Exercise: at which pressure does the lattice parameter a of TiSi2O6 (C222) reach 5.1679 Å, within 0.0090 Å? Calculations with PBE in CP2K answer this. The search is restricted to 0, 3, 6 and 12 GPa, since no other settings can be run.

The first run, at 12 GPa, gives 5.0002 Å.

So far the result is too low, and pressure usually shortens the lattice parameters. This points to 3 GPa, which gives 5.1241 Å.

By a straight line through the last two runs, the target lies at about −0.2 GPa. Running 0 GPa, the closest available, yields 5.1720 Å.

This matches 5.1679 Å within the tolerance, which ends the search.